Task: find the biaxial strain in the (0001) plane at which Al5Co2 (P6_3/mmc) has a volume per atom of 13.297 Å³ (tolerance 0.040 Å³). Method: EAM, in LAMMPS. Only the settings -3, -1.5, 0, +1.5 and +3 % are available for calculation.

First run, at 0 %: 13.443 Å³.

The value so far is too high. Since stretching a crystal usually gives it more volume, the next setting is −3 %, on the side this indicates. It gives 13.181 Å³.

Estimate (straight line, last two runs): −1.7 %. Available setting closest to it: −1.5 %, with 13.293 Å³.

That meets the target of 13.297 Å³ within the tolerance, so no further run is needed.